The question here is which share of Se replaced by S gives WMoSe4 (single layer) a lattice parameter b of 5.59 Å, within 0.01 Å. I calculated it with r2SCAN in GPAW 26.7.0. Runs are possible at 0, 25, 50, 75 and 100 % and at no other settings.

First run: 25 %, result 5.68 Å. The result is too high. I made a second run at 50 % to find the direction, and it gives 5.62 Å. That step went the right way but not far enough, so I went further, to 75 %. It gives 5.57 Å. I stopped here without a setting that works. The neighbours 50 % and 75 % give results on either side of 5.59 Å, and neither falls within the tolerance. 75 % comes closest with 5.57 Å. Interpolating linearly between them gives about 65 %.